Candidates among crystals of space group Amm2 that contain cobalt for a required volume per atom

Among 10 crystals of space group Amm2 that contain cobalt, the one with a volume per atom of 15.3 Å³, within 0.3 Å³, was sought. The volume per atom was calculated for one candidate at a time with PBE in VASP. The mean atomic mass of each candidate is already known and is listed below.

```
candidate     mean atomic mass (u)
ZrAlCo                       59.05
Ga2CoAg                      76.56
Al13Co2Pb                    42.24
Cd3CoSe4                     89.01
CoPd5Si2Ge                   79.98
ZrVCo                        67.03
CrCoB2                       33.14
Al5CoNi2PtRu                 60.74
ZrCo2SnH6                    33.38
Al5CoNi3Ru                   47.10
```

For crystals of space group Amm2 that contain cobalt, earlier results indicate that the volume per atom is mostly larger where the mean atomic mass is higher. This was taken into account when the candidates were chosen.

A value of 8.8 Å³ was obtained for the first candidate, ZrCo2SnH6.

A crystal with a higher mean atomic mass was needed after this low value, and ZrAlCo, at 59.05 u, was calculated, giving 15.5 Å³.

The result matches the target of 15.3 Å³, and the search among the crystals was ended.